The question for GaCuS2 (R-3m) is this: at which share of Ga replaced by Al does its lattice parameter a come to 3.59 Å, within 0.01 Å? Calculations with PET-OMAD-S in UPET will tell us. In answering this, we are restricted to the settings at which a run can be made, namely 0, 33.3, 66.7 and 100 %.

Starting at 100 %, we obtain 3.52 Å. The first run was made at one end of the range of settings, and its value came out too low. Only settings on one side of it are left to try, so we turn next to 33.3 %, which gives 3.56 Å. We are moving in the right direction but have not gone far enough. Continuing to 0 %, we obtain 3.59 Å. Since this is within the tolerance of the target, the search ends at this point.